**A target band gap among crystals of space group P6_3/mmc**

The question: which of 12 crystals of space group P6_3/mmc has a band gap of 3.66 eV, within 0.20 eV? The band gap is calculated with r2SCAN+rVV10 in the unnamed plane-wave code, one candidate at a time.

The following table lists the volume per atom of the candidates. All values come from earlier calculations.

<table>
<tr><th>candidate</th><th>volume per atom (Å³)</th></tr>
<tr><td>KF</td><td>22.55</td></tr>
<tr><td>MoTe2</td><td>25.68</td></tr>
<tr><td>BN</td><td>8.83</td></tr>
<tr><td>GaSe</td><td>24.58</td></tr>
<tr><td>ZnO</td><td>11.21</td></tr>
<tr><td>AlN</td><td>9.67</td></tr>
<tr><td>Hf2S</td><td>19.19</td></tr>
<tr><td>GaS</td><td>21.59</td></tr>
<tr><td>NaF</td><td>14.55</td></tr>
<tr><td>WS2</td><td>18.13</td></tr>
<tr><td>MoS2</td><td>18.08</td></tr>
<tr><td>InSe</td><td>29.56</td></tr>
</table>

Earlier results for crystals of space group P6_3/mmc show a trend. Those with a larger volume per atom mostly have a smaller band gap. We use this to guide the choice.

The search begins with WS2, which gives 1.14 eV.

Below the target, so we move to a smaller volume per atom. ZnO (11.21 Å³) yields 1.44 eV.

Too low. The next choice is BN, whose volume per atom is smaller, at 8.83 Å³. Its result is 4.74 eV.

Drawing a straight line through the last two results gives about 9.61 Å³ for the volume per atom. Of those left, AlN (9.67 Å³) is nearest: 4.01 eV.

The search ends here without a match. From the results so far and the rule that guided the search, the wanted crystal should have a volume per atom between 9.67 Å³ and 11.21 Å³. None of the untried candidates has a volume per atom in that range. The closest result was that of AlN, at 4.01 eV.